Out of 9 crystals of space group R-3 that contain oxygen, we look for one with a maximum atomic spin moment of 1.841 μB, within 0.100 μB, and compute the maximum atomic spin moment one candidate at a time with LDA in VASP.

We know the mean nearest-neighbour distance of every candidate from earlier calculations. The table shows them.

```json
[
  {"candidate": "AuRuC2O6", "mean nearest-neighbour distance (Å)": 1.4713},
  {"candidate": "FeCoC2O6", "mean nearest-neighbour distance (Å)": 1.4418},
  {"candidate": "CuSnO3", "mean nearest-neighbour distance (Å)": 2.0180},
  {"candidate": "VOF", "mean nearest-neighbour distance (Å)": 1.9422},
  {"candidate": "CoNiC2O6", "mean nearest-neighbour distance (Å)": 1.4345},
  {"candidate": "VAuC2O6", "mean nearest-neighbour distance (Å)": 1.4693},
  {"candidate": "MnCoC2O6", "mean nearest-neighbour distance (Å)": 1.4463},
  {"candidate": "MnAuC2O6", "mean nearest-neighbour distance (Å)": 1.4689},
  {"candidate": "FeAuC2O6", "mean nearest-neighbour distance (Å)": 1.4668}
]
```

Earlier results for crystals of space group R-3 that contain oxygen show that those with a larger mean nearest-neighbour distance mostly have a smaller maximum atomic spin moment. We use that to pick which candidate to try.

First up is FeCoC2O6. It comes out at 3.630 μB. That lands too high. We choose VOF, which has a larger mean nearest-neighbour distance of 1.9422 Å, and get 1.861 μB. Here we find it: this is the crystal we are after.